A crystal with a chosen longitudinal speed of sound among crystals that contain arsenic

Here is how I searched the 8 crystals that contain arsenic for one with a longitudinal speed of sound of 6.7 km/s, to within 0.2 km/s. Each longitudinal speed of sound was calculated separately with PBEsol+D3(BJ) in GPAW 26.7.0.

Each candidate's volume per atom was already available from earlier calculations, and the table below lists them.

| candidate | volume per atom (Å³) |
|---|---|
| Al3AsP2 (P3m1) | 20.797 |
| GaAs (wurtzite) | 22.368 |
| CsSnAs (P6_3mc) | 33.100 |
| B2AsP (P-4m2) | 12.285 |
| AlAs (wurtzite) | 22.348 |
| B2SbAs (P-4m2) | 15.220 |
| Al2AsP (Pmn2_1) | 21.164 |
| B12AsP (R3m) | 8.763 |

In earlier results for crystals that contain arsenic, the ones with a larger volume per atom mostly have a lower longitudinal speed of sound, so I picked candidates with that in mind. My first choice was B2AsP, and its longitudinal speed of sound turned out to be 9.1 km/s. That is too high, so next I took a crystal with a larger volume per atom: Al3AsP2, whose volume per atom is 20.797 Å³. It gave 7.0 km/s. A linear estimate from the last two results gives a volume per atom of roughly 22.013 Å³, so I took AlAs, the nearest of those left at 22.348 Å³, and got 5.8 km/s. The last two results, joined by a straight line, point to a volume per atom of about 21.185 Å³. Among the remaining crystals Al2AsP is closest, with 21.164 Å³, and it gave 6.7 km/s. This is therefore the crystal the search was meant to find, reached after four runs.